This search looks among 13 films that contain sulfur for an ionisation energy of 4.846 eV within 0.080 eV. Candidates are taken one by one, and each is calculated with PBE in GPAW. All calculations start from structures previously relaxed with PBEsol.

The following table collects the band gap of the candidates, as obtained in earlier calculations.

| candidate | crystal structure | film | band gap (eV) |
|---|---|---|---|
| Na2Zn2S3(010) | P2_1/c | 3.5 Å | 2.57 |
| Rb2S3(100) | Cmc2_1 | 11.0 Å | 1.40 |
| CdHgTeS(11-20) | P3m1 | 6.6 Å | 1.41 |
| In2TeS(110) | Pmn2_1 | 7.8 Å | 0.80 |
| Si2CSO(010) | Cc | 6.2 Å | 3.67 |
| SnS(010) | Pnma | 8.0 Å | 1.11 |
| Zn5Si5C5S3O2(11-20) | – | 8 Å, O at the surface | 0.54 |
| TiS2(110) | I-42d | 9.5 Å | 1.22 |
| Si5S2O8(001) | – | 9 Å, S at the surface | 2.93 |
| Cd4Se3S(10-10) | – | 15 Å, S at the surface | 1.14 |
| MgZnS2(11-20) | R3m | 3.9 Å | 3.18 |
| In2CS(11-20) | R3m | 5.7 Å | 0.45 |
| ZnSiCS(11-20) | – | 8 Å, S at the surface | 0.79 |

The choice is guided by earlier results for films that contain sulfur, in which a larger band gap mostly goes with a higher ionisation energy.

1. In2TeS(110) is the first candidate. Its result is 5.410 eV.
2. The result is too high. Going to a smaller band gap leads us to In2CS(11-20) (band gap 0.45 eV), with a result of 4.734 eV.
3. We next take Zn5Si5C5S3O2(11-20), whose band gap of 0.54 eV is closest to the linear estimate of 0.51 eV from the last two results. It gives 4.494 eV.
4. This goes against the rule: Zn5Si5C5S3O2(11-20) is further from the target, not closer. The band gap evidently does not decide everything, and the search goes on. Since the result is below the target, the next candidate should have a larger band gap. We choose ZnSiCS(11-20) (0.79 eV), which gives 4.797 eV.

With this result inside the tolerance, the search stops here, after four runs.